The aim is to find the biaxial strain in the (001) plane at which Cu2GePbS4 (I-4) has an in-plane stress of 0.5 GPa, within 0.1 GPa. The runs use PET-MAD-S 1.6 in UPET. Calculations are available only at -2.4, -1.2, +1.2 and +2.4 %.

At −2.4 %, the first result is −1.2 GPa.
The last result was too low. In general, more stretching needs more tensile stress. This led to −1.2 % as the next setting, with a result of −0.6 GPa.
By a linear estimate, the target lies at about +1.0 %. The run is made at +1.2 %, the nearest possible setting. It yields 0.5 GPa.
The value is within the tolerance of the target, so the search stopped.